Which of 9 crystals of three elements has a minimum direct gap of 0.678 eV, within 0.100 eV? We answer this by calculating the minimum direct gap of one candidate after another with HSE06 in the unnamed code. The calculations start from structures previously relaxed with r2SCAN.

The candidates and their known mean atomic mass are as follows.

| candidate | structure | mean atomic mass (u) |
|---|---|---|
| CdZnS2 | P3m1 | 60.5 |
| Mg6Te5Se | C2/m | 71.9 |
| Sr3Ti2O7 | I4/mmm | 39.2 |
| HfTi3O8 | Immm | 37.5 |
| AlIn4Sb5 | Cm | 109.5 |
| Ga2In3N5 | Imm2 | 55.4 |
| BaPdO3 | P6_3/mmc | 58.3 |
| LuNbO4 | C2/m | 55.3 |
| ZnGeO3 | R-3 | 37.2 |

Earlier results for crystals of three elements link a higher mean atomic mass to a smaller minimum direct gap in most cases, and the candidates are chosen accordingly.

1. For LuNbO4, the first candidate, the minimum direct gap comes out as 5.346 eV.
2. Since the result exceeds the target, the next candidate has a higher mean atomic mass. This is AlIn4Sb5 (109.5 u), which gives 0.639 eV.

With a result matching 0.678 eV, this crystal is the one sought, identified after two runs.